# Finding the biaxial strain in the (0001) plane at which ZrHfC2 (R-3m) reaches a given density

For ZrHfC2 (R-3m), a density of 9.621 g/cm³ is wanted, with a tolerance of 0.020 g/cm³. The biaxial strain in the (0001) plane is changed from run to run, and the density is calculated each time with SevenNet-0 in SevenNet. Calculations can be run only at the following settings: -3.6, -2.4, -1.2 and 0 %.

The first run is made at 0 %, and a value of 9.479 g/cm³ is obtained. A value that is too low has been obtained. As stretching a crystal usually lowers its density, the next run is made at −2.4 %. This run yields 9.759 g/cm³. From the last two runs, a straight line gives about −1.2 % for the target. The closest available setting, −1.2 %, is chosen, and 9.617 g/cm³ is found. The difference from the target, 9.621 g/cm³, is now within the tolerance, so the search can be ended.